Finding the biaxial strain in the (100) plane at which TiGa3 (I4/mmm) reaches a set density

Aim: find the biaxial strain in the (100) plane at which the density of TiGa3 (I4/mmm) reaches 6.667 g/cm³, within 0.010 g/cm³. Calculations with PET-OMat-S in UPET answer this. Runs are possible only at -0.8, 0, +0.8 and +1.6 %.

First run at 0 %. Result: 6.709 g/cm³. The value is too high. We know that stretching a crystal usually lowers its density. So we move to +1.6 %. The result is 6.579 g/cm³. The last two runs define a straight line. It meets the target near +0.52 %. The closest setting is +0.8 %, which gives 6.641 g/cm³. The search ends without a match. The target 6.667 g/cm³ lies between the results for 0 % and +0.8 %. These are neighbouring settings. Both results miss the tolerance. Setting +0.8 % comes closest, at 6.641 g/cm³. Linear interpolation gives about +0.49 %.